The volume per atom of MoSe2 (2H-MoS2 type) depends on the biaxial strain in the plane normal to [001]. Target: 22.15 Å³, tolerance 0.10 Å³. Each run is an r2SCAN+rVV10 calculation in the unnamed code. Runs are possible at -4.79, -3.43, -0.56, 0, +1.12, +2.08 and +4.55 % only.

First run, at 0 %: 20.65 Å³. The last result was too low. The next step follows because stretching a crystal usually gives it more volume. It is +1.12 %, which gives 21.00 Å³. By a straight line through the last two results, the target lies at about +4.80 %. Closest setting: +4.55 %. It gives 22.11 Å³. That meets the target of 22.15 Å³ within the tolerance. No further runs are needed.